This section determines the pressure that brings the mean nearest-neighbour distance of CuAu (P4/mmm) to 2.584 Å, to within 0.006 Å, using PET-MAD-S 1.6 as implemented in UPET. Calculations are available only at the settings 0, 5, 10 and 20 GPa.

At 0 GPa, the first calculation yields 2.697 Å.

It is established that pressure usually brings the atoms closer together. Since the value so far is too high, the search moved to 10 GPa, where the calculation gave 2.626 Å.

A straight line fitted to the previous two runs crosses the target at about 15.9 GPa. The next calculation uses the closest available setting, 20 GPa, and yields 2.585 Å.

This meets the target of 2.584 Å within the tolerance, and the search concludes after three runs.

All of the runs described so far are collected in the following table in the order in which they were made.

```
pressure (GPa)  mean nearest-neighbour distance (Å)
0                                             2.697
10                                            2.626
20                                            2.585
```